Candidates from crystals of space group Cm for a given band gap

Using Quantum ESPRESSO 7.5 with PBE, candidates among 12 crystals of space group Cm are calculated one by one until one has a band gap of 1.81 eV, within 0.07 eV.

The mean atomic mass, already known, is listed for each candidate:

```
candidate,mean atomic mass (u)
ZrHf2SiS8,61.06
Al2Ga2PN3,33.30
AlGa4Sb2P3,64.23
ZnCdSn4O6,62.39
Mg3Zn3Se5S,58.00
Be3HgS4,44.48
Zn2CdSe2S,72.20
Ge2Sn2Te3Se,105.56
AlGaIn4As6,83.79
GaAlP2,39.66
WMo7N8,60.47
Sc3AlGa2N6,32.11
```

For crystals of space group Cm, earlier results link a higher mean atomic mass with a smaller band gap in most cases. Candidates are picked with this in mind. The first calculation, for Sc3AlGa2N6, gives 2.42 eV. Since the value is too high, a crystal with a higher mean atomic mass is chosen next. This is Be3HgS4, with 44.48 u, and it gives 1.79 eV. Match found. The search ends with this crystal.